# Finding a crystal with a wanted band gap among crystals of space group P1 that contain phosphorus

We want to find, among 13 crystals of space group P1 that contain phosphorus, one with a band gap of 1.30 eV give or take 0.10 eV. Each candidate is calculated in turn using GPAW with PBEsol.

Earlier calculations give the formation energy of all candidates, collected in the following table.

| candidate | formation energy (eV/atom) |
|---|---|
| Al5InAs2P4 | -0.4713 |
| LiZnPTeSe3 | -0.4014 |
| Zn4PC4N7 | 0.0106 |
| Be2SiGeAsP3 | -0.2934 |
| Al5InAs3P3 | -0.4507 |
| Al5SbAs2P2 | -0.4055 |
| Cd2Ge2Bi2AsP | 0.0862 |
| Be2SiGeAs3P | -0.2173 |
| Be2SiGeAs2P2 | -0.2558 |
| Cd4AsPCl2 | -0.3769 |
| ReWMo2As4P4 | -0.3265 |
| Al10Sb5As4P | -0.2644 |
| Si2As3PO14 | -1.6856 |

Previous results for crystals of space group P1 that contain phosphorus show band gap mostly decreasing as formation energy increases, so the candidates are chosen with that in mind.

1. To begin, we calculate Be2SiGeAs3P and obtain 0.53 eV.
2. That is too low, so we move to a crystal with a lower formation energy: Al5InAs2P4, at -0.4713 eV/atom. It gives 1.34 eV.

The result lies within the tolerance, which makes this crystal the answer.